A search of crystals of space group P4/mmm for a prescribed mean nearest-neighbour distance

Among 15 crystals of space group P4/mmm, one is sought whose mean nearest-neighbour distance equals 2.44 Å to within 0.05 Å. Candidates are calculated in turn with PET-MAD-S 1.6, using UPET. As a guide, the table below gives the mean atomic mass, which is known for every candidate:

```
candidate  mean atomic mass (u)
CsMg4AsN2                    42
KNaF2                        25
LaBi2ClO4                    82
In2CN                        64
InCu2Au                     110
GeSnSe2                      87
ZrAg                        100
RbTlPb2I6                   147
Na2BrF                       36
MgZnO2                       30
HgSnTeSe                    131
Ba2SbI                      131
MgAl                         26
CsSnIBr2                    108
BaZr2PbO6                    62
```

Earlier results for crystals of space group P4/mmm show that those with a higher mean atomic mass mostly have a larger mean nearest-neighbour distance. This guides the choice of candidates.

1. The search begins with BaZr2PbO6. Its mean nearest-neighbour distance is calculated to be 2.26 Å.
2. As the result falls short of the target, the next candidate should have a higher mean atomic mass. LaBi2ClO4, with 82 u, gives 2.43 Å.

Since this result is within the tolerance, the crystal in question is the one looked for.